This section searches for the share of Li replaced by Cs at which LiF (rock salt) has a mean nearest-neighbour distance of 1.98 Å, within 0.05 Å. The runs use PET-OMAD-S in UPET. Results are available for 0, 25, 50, 75 and 100 %, and nowhere in between.

First, at 25 %: 2.54 Å. Too high so far. A single point cannot tell which way the value moves, so another run is made at 75 %, giving 2.88 Å. The wrong way, then. A run on the opposite side, at 0 %, gives 2.00 Å. With the target of 1.98 Å met within the tolerance, the search ends.